Locating the pressure at which Cd4TeSeS2 (Pmm2) reaches a target mean nearest-neighbour distance

We want to find the pressure at which Cd4TeSeS2 (Pmm2) has a mean nearest-neighbour distance of 2.6714 Å, give or take 0.0020 Å. The runs use rev-vdW-DF2 in VASP. The choice is limited to 0, 1.5, 3 and 4.5 GPa. Runs at other settings are not possible.

A first run at 0 GPa yields 2.7098 Å. The result so far is too high, and pressure usually brings the atoms closer together. On that basis the search continues with 1.5 GPa, which returns 2.6961 Å. The last two points, joined by a straight line, suggest about 4.2 GPa. We take the nearest available setting, 4.5 GPa, which gives 2.6707 Å. With this result inside the tolerance, the search is complete. It took three runs in total.